In this part I wanted to find out which of 10 crystals that contain cadmium has a band gap of 1.67 eV, within 0.05 eV. I calculated the band gap for one candidate at a time with HSE06@PBE in GPAW 26.7.0. All structures were taken from an earlier relaxation with r2SCAN. For every candidate the mean atomic mass was known beforehand, as shown in the table.

```
candidate,mean atomic mass (u)
Cd6Se5S (Cm),91.8
Mg4ZnCdTe6 (Cm),86.7
Cd3SeS2 (R3),80.1
BaCdSbF (P4/nmm),97.6
Mg3Zn2Cd3Se8 (Pm),73.3
MgCd2S3 (P6_3mc),57.6
Mg6ZnCdS8 (P-1),36.3
CdCl2 (Pnnm),61.1
BaCdPF (P4/nmm),74.9
CdSnO3 (Pnma),55.8
```

For crystals that contain cadmium, earlier results suggest that the band gap is mostly smaller when the mean atomic mass is higher. I used this rule to pick candidates. I started with CdCl2, which gave 3.90 eV. Because the result was too high, I looked for a higher mean atomic mass and chose BaCdSbF at 97.6 u. I got 0.84 eV. The straight line through the two most recent results meets the target at a mean atomic mass of about 87.7 u. The nearest candidate still left was Mg4ZnCdTe6 (86.7 u), which gave 2.56 eV. From a linear estimate based on the last two results, the target should lie near a mean atomic mass of 92.3 u. The closest remaining candidate was Cd6Se5S, at 91.8 u, which gave 1.38 eV. In the end, the search gave no crystal in the range I needed. My results and the search rule placed the wanted mean atomic mass between 86.7 u and 91.8 u, and none of the candidates still open to me has a value there. The nearest result I obtained belongs to Cd6Se5S, with 1.38 eV.